Target: a transverse speed of sound of 1.6 km/s, within 0.1 km/s, among 10 crystals of space group Pmm2. Each candidate is calculated with PET-MAD-S 1.6 in UPET 0.3.1, one after the other.

The following table lists the mean nearest-neighbour distance for each candidate, taken from earlier calculations.

```
candidate    mean nearest-neighbour distance (Å)
VWC2                                        2.15
Al5InP6                                     2.38
ZrHfTi2N4                                   2.18
Al3Ga3AsP5                                  2.37
Cu2AgPt                                     2.59
GaIn3Sb2As2                                 2.62
WMoSiC                                      2.29
Mg3CdTe3Se                                  2.70
Mg3CdTe3S                                   2.65
GeSn2Pb                                     2.76
```

Among crystals of space group Pmm2, a larger mean nearest-neighbour distance mostly goes with a lower transverse speed of sound, according to earlier results. This guides the choice of candidates. The first run, for Al5InP6, yields a transverse speed of sound of 3.9 km/s. The result is too high, so the next candidate has a larger mean nearest-neighbour distance: Mg3CdTe3Se, with 2.70 Å. It gives 1.8 km/s. The last two results define a straight line that meets the target at a mean nearest-neighbour distance of about 2.73 Å. The nearest remaining candidate, GeSn2Pb at 2.76 Å, yields 1.7 km/s. The result is close enough to the target, and the search stops at this crystal.